In search of the right biaxial strain in the (001) plane: the density of W3Mo4 (Fmmm)

At which biaxial strain in the (001) plane does the density of W3Mo4 (Fmmm) come to 13.748 g/cm³, within 0.010 g/cm³? I tried to answer this with CHGNet 0.3.0 calculations in the chgnet package. Only the following settings could be computed: -1.6, -0.8, 0, +0.8 and +1.6 %.

The first calculation, at 0 %, comes out at 13.812 g/cm³.

So far the value was too high. It is well established that stretching a crystal usually lowers its density, so the next setting to try was +0.8 %, and it gave 13.748 g/cm³.

That is close enough to the target of 13.748 g/cm³, so the search ends after two runs.